On the pressure required for a prescribed lattice parameter c of Te2Se7 (P1)

At which pressure does the lattice parameter c of Te2Se7 (P1) attain 6.724 Å, within a tolerance of 0.004 Å? This question is addressed by PBEsol calculations in VASP. In the present work, only the settings 0, 0.5, 1 and 2 GPa were accessible to calculation.

The first run, at 0 GPa, gives 6.749 Å. The current value is too high. As pressure usually shortens the lattice parameters, the appropriate next setting is 1 GPa, for which the calculation returned 6.708 Å.

A linear estimate from the last two runs gives about 0.61 GPa. The nearest setting that can be used is 0.5 GPa, yielding 6.726 Å. With this result inside the tolerance, the search is complete after three runs in total.